The task was to find, by calculation with PBEsol in GPAW 26.7.0, the biaxial strain in the (0001) plane at which ZrTi2 (P6/mmm) has a Fermi velocity of 2.38 ×10⁵ m/s within 0.01 ×10⁵ m/s. I should say that runs are possible at 0, +0.5, +1 and +1.5 % and at nothing in between.

Starting at 0 %, the result was 2.52 ×10⁵ m/s.

The first run was at one end of the available settings, and its result came out too high. That leaves only the settings on one side, so the next run used +1 %, which gives 2.39 ×10⁵ m/s. With 2.39 ×10⁵ m/s at +1 %, the target is met. In all, this took two runs.